A search among crystals that contain tin for a given bulk modulus: progress report

This search covers 10 crystals that contain tin. The aim is a bulk modulus of 47.80 GPa, with a tolerance of 3.00 GPa, and the bulk modulus is computed with PET-OMat-S in UPET 0.3.1 for one candidate at a time.

Below are the values of mean nearest-neighbour distance for all candidates, as obtained in earlier calculations.

```
candidate,structure,mean nearest-neighbour distance (Å)
Y2AlSi2Sn,C2/m,2.791
MgSnN2,P-6m2,2.159
Fe6Si3Ge2Sn,P3m1,2.418
SnPb5Se3S3,C2/m,3.007
Ge7Sn8C,F-43m,2.553
Ni3Cu2AuSn2,Pm,2.598
Cu12Sn3Sb,Pmm2,2.624
Mg3Sn,P6_3/mmc,3.173
Hg2Sn2TeS3,Pmmm,2.837
CuAuPdSn,Pmm2,2.772
```

For crystals that contain tin, previous results suggest that the mean nearest-neighbour distance and the bulk modulus tend to move in opposite directions: a larger mean nearest-neighbour distance mostly means a lower bulk modulus. The search makes use of this. We started with Ni3Cu2AuSn2, which gives 135.23 GPa. Too high. We therefore moved to a larger mean nearest-neighbour distance and took Mg3Sn, with 3.173 Å. It yields 41.57 GPa. Too low. We therefore moved to a smaller mean nearest-neighbour distance and took Hg2Sn2TeS3, with 2.837 Å. It yields 50.90 GPa. Drawing a straight line through the last two results, we expect the target at a mean nearest-neighbour distance of roughly 2.949 Å. SnPb5Se3S3, with 3.007 Å, is the nearest remaining candidate and gives 47.96 GPa. The result lies close enough to 47.80 GPa, which makes this crystal the one we wanted. The search ended after four runs.